Target: a band gap of 0.192 eV, give or take 0.040 eV. Candidates: 8 crystals that contain silver. Method: PBE+D3(BJ) in Quantum ESPRESSO 7.5, one crystal per run. Before these calculations, the structures had been relaxed with r2SCAN.

For each candidate we already have the mean atomic mass:

```
candidate            mean atomic mass (u)
AgPS3 (C2/m)                        47.00
Ag2CO3 (P6_3/mmc)                   45.96
Ag3Bi2SbTe6 (P-3m1)                135.74
In8CuAg3 (C222)                    108.81
InAgBr4 (P2_1/c)                    90.38
RbIn2AgBr8 (P-1)                    88.52
Ag2SbPS6 (Cm)                       56.08
BaLaAgTeO6 (F-43m)                  60.77
```

For crystals that contain silver, earlier results point one way: a higher mean atomic mass mostly comes with a smaller band gap. The choice of candidate follows this.

We start with Ag2SbPS6, which gives 0.853 eV. Above target. Next is In8CuAg3, with a higher mean atomic mass of 108.81 u. Result: 0.000 eV. Join the last two results with a straight line and the target falls at a mean atomic mass near 96.94 u. We take InAgBr4, with 90.38 u, and get 0.743 eV. So this is where the search stops. Going by the results so far and the rule we used to pick candidates, the crystal we want should have a mean atomic mass between 90.38 u and 108.81 u. None of the untried candidates falls in that range. The closest we got was In8CuAg3's, at 0.000 eV.